Search among crystals of space group C2/m for a target density of states near the Fermi level

This section records a search among 14 crystals of space group C2/m for one with a density of states near the Fermi level of 1.06 states/eV per atom, within 0.04 states/eV per atom. Each candidate was calculated in turn with PBEsol in CP2K 2026.2. Before the calculations, the crystal structures had been relaxed with r2SCAN. I already had the mean atomic mass for each candidate, as given below.

| candidate | mean atomic mass (u) |
|---|---|
| Zr2HfMoN4 | 64 |
| HfTiMo2Si4 | 66 |
| HfTiC2 | 63 |
| NbW2Mo3 | 125 |
| ZrHf3N4 | 85 |
| TaNbC2 | 74 |
| NbRu4Mo | 99 |
| Ta4NbMo | 152 |
| W5Mo | 169 |
| HfTa2NbC4 | 85 |
| Ag2Pd3Sn | 109 |
| Ta6Nb | 168 |
| TiNbCN | 42 |
| NbW4Mo | 154 |

For crystals of space group C2/m, earlier results indicate that a higher mean atomic mass mostly goes with a higher density of states near the Fermi level, and I chose the candidates with this in mind. My first calculation was for HfTiC2. The result is 0.15 states/eV per atom. That is too low, so I turned next to a crystal with a higher mean atomic mass: Ta6Nb, whose mean atomic mass is 168 u. It gives 1.35 states/eV per atom. A straight line through the last two results puts the target at a mean atomic mass of about 143 u. Of the remaining candidates, Ta4NbMo comes closest (152 u), and it gives 1.04 states/eV per atom. This crystal is the one I was looking for.